**Matching a target maximum zone-centre phonon frequency without LO shift within a set of crystals of space group R3m**

Which of 11 crystals of space group R3m has a maximum zone-centre phonon frequency without LO shift of 266.2 cm⁻¹, within 2.0 cm⁻¹? To find out, we calculate the maximum zone-centre phonon frequency without LO shift for one candidate after another with EAM in LAMMPS.

Earlier calculations already give the mean nearest-neighbour distance of each candidate, as listed in the table below.

```
candidate   mean nearest-neighbour distance (Å)
CoNi2Pd                                   2.513
Cu4Ag3Pt                                  2.621
CoCuPt2                                   2.571
Fe2Co2Pd                                  2.532
Fe2Co2Pt                                  2.524
Ni2Pd2Pt3                                 2.646
Fe2Co2Ni                                  2.511
Cu2AgPt                                   2.601
Fe4CoNiPd2                                2.477
Ni2PdPt                                   2.543
Ta2Co9Mo                                  2.555
```

Earlier results for crystals of space group R3m show that those with a larger mean nearest-neighbour distance mostly have a lower maximum zone-centre phonon frequency without LO shift, and this guides which candidate to try next. Starting with Cu4Ag3Pt, the maximum zone-centre phonon frequency without LO shift is 256.9 cm⁻¹. Because the result is too low, we choose Cu2AgPt next, whose mean nearest-neighbour distance of 2.601 Å is smaller. Its value is 240.3 cm⁻¹. For Cu2AgPt the result went away from the target despite its mean nearest-neighbour distance, a reminder that the rule of thumb is only rough. The search continues. Because the result is too low, we choose Fe2Co2Pd next, whose mean nearest-neighbour distance of 2.532 Å is smaller. Its value is 281.2 cm⁻¹. A linear estimate based on the last two results points to a mean nearest-neighbour distance of about 2.557 Å. Among the candidates still open, Ta2Co9Mo (2.555 Å) is nearest, giving 295.8 cm⁻¹. With Ta2Co9Mo the value moved the wrong way, so factors other than the mean nearest-neighbour distance must play a part. The search goes on. Because the result is too high, we choose CoCuPt2 next, whose mean nearest-neighbour distance of 2.571 Å is larger. Its value is 266.1 cm⁻¹. That matches the target of 266.2 cm⁻¹ closely enough, and this crystal is the one the search was after.